Calculations with PBE in Quantum ESPRESSO 7.5, done one candidate at a time, were used to find which of 11 crystals of four elements has a maximum zone-centre phonon frequency without LO shift of 726 cm⁻¹, within 20 cm⁻¹. For reference, here is the volume per atom of every candidate, taken from earlier calculations:

```
candidate,structure,volume per atom (Å³)
Na2ZnGeO4,C2/m,10.8
Mg3Zn2CdSe6,P3m1,26.2
NaLiSO4,P6_3,13.5
Hf2NiPtGe2,P-4m2,18.3
BeCdSi2P4,I-4,19.2
SrTi2PbO6,P4mm,12.8
CuAgHgI4,P222,37.3
Cd4PTe2Br,Pmm2,34.1
CaHfAl2O6,P4/mmm,10.0
RbKMg2F6,Fm-3m,13.7
YScGaN3,I4mm,12.4
```

The choice is guided by earlier results for crystals of four elements, where a larger volume per atom mostly came with a lower maximum zone-centre phonon frequency without LO shift.

CuAgHgI4 first: 127 cm⁻¹.

Below target, so the next candidate has a smaller volume per atom: Hf2NiPtGe2 at 18.3 Å³. It gives 234 cm⁻¹.

The result is too low. CaHfAl2O6, whose volume per atom is 10.0 Å³ and so smaller, gives 811 cm⁻¹.

A straight line through the last two results puts the target at a volume per atom of about 11.2 Å³. The closest remaining candidate is Na2ZnGeO4 (10.8 Å³), which gives 567 cm⁻¹.

Result after four runs: no hit. Based on the values so far and the search rule, the crystal being sought should have a volume per atom between 10.0 Å³ and 10.8 Å³, but none of the untried candidates falls in that range. Closest was CaHfAl2O6 at 811 cm⁻¹.